Setting the surface energy of PtRu3 (Imm2) through control of thickness of a film with (100) faces

For PtRu3 (Imm2), the thickness of a film with (100) faces is sought at which the surface energy comes to 3.116 J/m², with a tolerance of 0.010 J/m². Each run uses PBEsol as implemented in VASP 6.6.1. The available runs are restricted to the settings 4.1, 5.4, 6.8 and 8.1 Å.

At 6.8 Å, the first run yields 3.296 J/m².

The value is too high, but one run alone does not indicate the direction of change, so a second run follows at 4.1 Å, giving 3.116 J/m². This lies within the tolerance, and the search is complete after two runs.